The minimum direct gap of Ga2SeS (P3m1) depends on the biaxial strain in the (0001) plane. Target: 2.1 eV, tolerance 0.1 eV. Each run is a PBE+D3(BJ) calculation in SIESTA. The calculations cover -4.5, -3, -1.5 and 0 %. No other settings are available.

At 0 %, the first calculation gives 1.2 eV. Too low on the first run, which used an end setting. The remaining settings all lie on one side. Next: −3 %. Result: 1.9 eV. A straight line through the last two runs reaches the target at about −3.9 %. The nearest available setting is −4.5 %. It gives 2.2 eV. This is within the tolerance. The search ends after three runs.